Target density for GaSb (zinc blende): search over strain along [110] under uniaxial stress

At which strain along [110] under uniaxial stress does the density of GaSb (zinc blende) reach 5.22 g/cm³, within 0.01 g/cm³? Calculations with PBE in CP2K answer this. The available settings are 0, +1, +2 and +3 %. Runs at other settings are not possible.

Run 1 at 0 %: 5.25 g/cm³. It is known that stretching a crystal usually lowers its density. As the value so far is too high, +1 % is chosen next and yields 5.22 g/cm³. This is within the tolerance, so the search ends.